Which of 12 crystals of space group F-43m that contain iridium has a density of 18.13 g/cm³, within 0.30 g/cm³? This was determined by calculating the density of one candidate at a time in VASP with LDA.

For each candidate, the mean atomic mass is already available:

```
candidate  mean atomic mass (u)
TiVIrMo                   96.74
TiTaIrMo                 129.25
TaMnAlIr                 113.77
FeCoIrSi                  83.77
MgZrInIr                 105.64
ZrInIr4                  162.49
ZrHgIr4                  176.78
ZrGaIr4                  154.97
LiCoIrSi                  71.54
MgZrAlIr                  83.68
ZrZnIr4                  154.25
TiIrWMo                  129.97
```

The choice was guided by a trend seen in earlier results for crystals of space group F-43m that contain iridium: a higher mean atomic mass mostly comes with a higher density. Starting with MgZrAlIr, a value of 8.66 g/cm³ is found. The value is too low. A candidate with a higher mean atomic mass, ZrHgIr4 at 176.78 u, was calculated next and yields 17.93 g/cm³. This is therefore the crystal that was being looked for, with the target of 18.13 g/cm³ met within tolerance.